Screening crystals that contain gallium for a target density

Which of 13 crystals that contain gallium has a density of 6.65 g/cm³, within 0.20 g/cm³? We calculated the density with rev-vdW-DF2 in VASP, one candidate at a time.

Below, each candidate is listed together with its known mean atomic mass.

| candidate | mean atomic mass (u) |
|---|---|
| Ga2Sn2O5 (P-3m1) | 50.8 |
| Ga3In3Te2Se4 (Cm) | 93.7 |
| Nb2GaC (R3m) | 66.9 |
| ScGaGe2S5 (P3m1) | 46.7 |
| YGaBN3 (Cmcm) | 35.2 |
| GaB3As2N2 (R3m) | 35.0 |
| GaCuO2 (P4mm) | 41.3 |
| AlGaB2N4 (P-6m2) | 21.8 |
| Al3GaB2N6 (Cm) | 21.4 |
| Ga2BiBr (R3m) | 107.1 |
| Hf2GaC (P6_3/mmc) | 109.7 |
| Al2GaB3N6 (P3m1) | 20.0 |
| GaBAsP (R3m) | 46.6 |

Earlier results establish a tendency within crystals that contain gallium: those with a higher mean atomic mass mostly have a higher density. The candidates were chosen with this in mind. The search started with Al3GaB2N6, whose density comes out as 3.17 g/cm³. To raise the result, we selected a crystal with a higher mean atomic mass: Nb2GaC, at 66.9 u. Its calculation yields 7.66 g/cm³. Linear estimation from the two most recent results points to a mean atomic mass of about 56.7 u. Among the remaining crystals, Ga2Sn2O5, with 50.8 u, is closest and gave 6.58 g/cm³. As this value matches the target within the tolerance, the search ends with this crystal, after three runs in total.